Identifying a crystal with a given band gap among crystals of space group P-43m

Among 13 crystals of space group P-43m, the crystal with a band gap of 1.607 eV, within 0.100 eV, was searched for by calculating candidates individually with PBEsol in PySCF 2.15.1. Structural relaxation had been performed separately, using PBE, before the properties were calculated. The mean atomic mass, which is already known for every candidate, is listed below.

| candidate | mean atomic mass (u) |
|---|---|
| B4PN3 | 14.53 |
| Ga4PN3 | 43.99 |
| Al3GaP4 | 34.32 |
| Al4AsP3 | 34.47 |
| Al4As3P | 45.46 |
| Ge7C | 65.05 |
| Ge5C3 | 49.90 |
| Ge3C5 | 34.74 |
| TaCu3Te4 | 110.25 |
| Al4PN3 | 22.62 |
| PdPtSi | 109.86 |
| GaAl3N4 | 25.84 |
| AlB3N4 | 14.43 |

Earlier data for crystals of space group P-43m suggest that the mean atomic mass and the band gap vary in opposite directions: where the mean atomic mass is higher, the band gap is mostly smaller. The choice of candidates followed this pattern.

The first candidate, Ge7C, gave a band gap of 0.000 eV. With the result below the target, the search moved to GaAl3N4, whose mean atomic mass is lower at 25.84 u, and obtained 3.315 eV. Fitting a straight line to the last two results suggests a mean atomic mass of roughly 46.04 u. Al4As3P, at 45.46 u, is the closest of the candidates left and gave 1.321 eV. Joining the last two results by a straight line gives a mean atomic mass of approximately 42.65 u for the target. The candidate nearest to this, Ga4PN3 (43.99 u), returned 0.000 eV. The result for Ga4PN3 moved away from the target, contrary to the rule of thumb, which indicates that the mean atomic mass is not the only factor. The search was nevertheless continued. Since the value was too low, Al3GaP4 was calculated next, its mean atomic mass of 34.32 u being lower. The result was 1.588 eV. As the value lies within the tolerance, this is the crystal sought, found after five runs.